The target is a change in volume per atom of -1.69 %, with a tolerance of 0.20 %. The candidates are 11 scandium-doped crystals. The change in volume per atom comes from PBEsol calculations in Quantum ESPRESSO, one crystal at a time. Earlier calculations provide these values of the distance to the site's neighbours:

| candidate | crystal structure | defect | mean distance to neighbours (Å) |
|---|---|---|---|
| YB2 | P6/mmm | Sc-doped, cell of 24 atoms | 2.6325 |
| MgZn2 | cubic Laves | Sc-doped, cell of 24 atoms | 3.0199 |
| Sr2TiNbO6 | I4/m | Sc-doped, cell of 30 atoms | 2.6854 |
| Ti3CoCuRu | P4mm | Sc-doped, cell of 24 atoms | 2.8090 |
| NbSF2 | P4/mmm | Sc-doped, cell of 32 atoms | 2.0458 |
| TaC | rock salt | Sc-doped, cell of 54 atoms | 2.2471 |
| CaSi | Cmcm | Sc-doped, cell of 32 atoms | 3.3708 |
| HfTiO4 | Pmn2_1 | Sc-doped, cell of 24 atoms | 2.0411 |
| CaPtSi3 | I4mm | Sc-doped, cell of 25 atoms | 3.2085 |
| MgO2 | R-3m | Sc-doped, cell of 24 atoms | 2.1016 |
| TiO2 | Pnma | Sc-doped, cell of 24 atoms | 2.0262 |

Earlier data on scandium-doped crystals link the distance to the site's neighbours to the change in volume per atom. A larger distance to the site's neighbours there mostly means a smaller change in volume per atom. This directs the search. The search starts with Sc-doped CaPtSi3. The result is -1.13 %. Too high. Sc-doped CaSi is chosen next for its larger distance to the site's neighbours of 3.3708 Å. The result is -1.77 %. That is close enough to -1.69 %. This crystal is the one looked for.